### Screening crystals that contain magnesium for a target formation energy

We have 12 crystals that contain magnesium and want one whose formation energy is -0.41 eV/atom, give or take 0.08 eV/atom. The formation energy is calculated with VASP at the PBE level, one crystal at a time.

The table below lists the mean nearest-neighbour distance of each candidate, taken from earlier calculations.

```
candidate	structure	mean nearest-neighbour distance (Å)
Mg2ZnCd3O6	C2/m	2.22
MgZn2Cd2Se5	C2/m	2.69
MgAl4CdO8	F-43m	1.96
MgRuSn4	I4/mcm	2.87
Mg3ZnCoO5	Imm2	2.12
MgSn3O4	P4/mmm	2.22
MgCuF4	Cmmm	2.01
Mg3Pt3SnSb	Pmm2	2.75
MgMnTe2	R3m	2.76
Mg3Zn2CdHg2Te8	C2	2.75
MgZnW2O8	P2	1.89
Mg2In2O5	C2/m	2.09
```

A helpful pattern from earlier results on crystals that contain magnesium is that a larger mean nearest-neighbour distance usually comes with a higher formation energy. We follow it when choosing.

We begin with Mg2In2O5, which gives a formation energy of -2.00 eV/atom. Too low. Following the rule of thumb, we move to a larger mean nearest-neighbour distance and try Mg3Zn2CdHg2Te8 (2.75 Å), which gives -0.53 eV/atom. Fitting a straight line to the last two results, we expect the target near a mean nearest-neighbour distance of 2.80 Å. We try MgMnTe2, the nearest remaining candidate at 2.76 Å, and get -0.48 eV/atom. This is close enough, so this crystal is our answer after three runs.